### Finding a crystal with a chosen band gap among crystals that contain fluorine

Out of 13 crystals that contain fluorine, the goal is one with a band gap of 2.63 eV, within 0.20 eV. Candidates are calculated one after another with HSE06@PBE in GPAW. The crystal structures were relaxed beforehand with r2SCAN, not with the method used for these values. For each candidate the mean atomic mass is already available:

```
candidate     structure  mean atomic mass (u)
Tl2SnPbF6        P4/mmm                    85
Cs2PO3F            Pnma                    52
Ca3MgF8           Pm-3m                    25
CaZnF4           I4_1/a                    30
SnClF            P4/nmm                    58
KSrCO3F           P-6m2                    29
ZnF2           fluorite                    34
Ba2HI2F           P-4m2                    91
CsKPO3F            Pnma                    39
Cs2InAgCl2F4     I4/mmm                    64
NaCdCO3F          P-6m2                    31
NaSbF6            Fm-3m                    32
Ba2NF             P-3m1                    77
```

What helps in picking candidates is that, for crystals that contain fluorine, earlier results mostly pair a higher mean atomic mass with a smaller band gap.

For CaZnF4, the first one tried, the band gap is 7.73 eV. The result is above the target, so I moved to a crystal with a higher mean atomic mass, namely Tl2SnPbF6 (85 u). That gives 1.48 eV. The linear estimate through the last two runs is a mean atomic mass near 75 u. The best match left is Ba2NF, with 77 u, giving 2.60 eV. So this crystal is the one, found after three runs.